**A wanted minimum direct gap for BN (P-6m2), reached by changing the biaxial strain in the (0001) plane**

The minimum direct gap of BN (P-6m2) should reach 4.71 eV within 0.02 eV. The biaxial strain in the (0001) plane is varied to find the point. Method: r2SCAN, program: VASP. The crystal structures were relaxed beforehand with r2SCAN+rVV10. Calculations can be done for 0, +1.5, +3 and +4.5 % and for no other settings.

The first run is at 0 %. It gives 5.12 eV.
Run one was at an extreme setting. The value was above the target. Only one direction is left to search. +3 % was tried next. Result: 4.85 eV.
By a straight line through the last two results, the target lies near +4.6 %. +4.5 % is the closest setting available. It yields 4.72 eV.
The target was 4.71 eV. This result is within the tolerance. No further runs are needed.

The runs described so far are collected in the table below, first to last.

| strain (%) | minimum direct gap (eV) |
|---|---|
| 0 | 5.12 |
| 3 | 4.85 |
| 4.5 | 4.72 |